Biaxial strain in the (001) plane required for a target in-plane stress in B4PN3 (Cm)

This section finds, by PET-OMat-S calculations in UPET 0.3.1, the biaxial strain in the (001) plane at which the in-plane stress of B4PN3 (Cm) comes within 0.9 GPa of 4.4 GPa. Calculations are available only at -1.5, -0.75, +0.75 and +1.5 %.

At -1.5 %, the calculation yields -9.3 GPa. It is known that more stretching needs more tensile stress. As the value so far is too low, the search continued with -0.75 %. The result was -4.5 GPa.

By a linear estimate from the two latest runs, the target lies at about +0.64 %. The run is made at +0.75 %, the nearest possible setting, and gives 4.5 GPa. This meets the target within the tolerance. No further runs were made.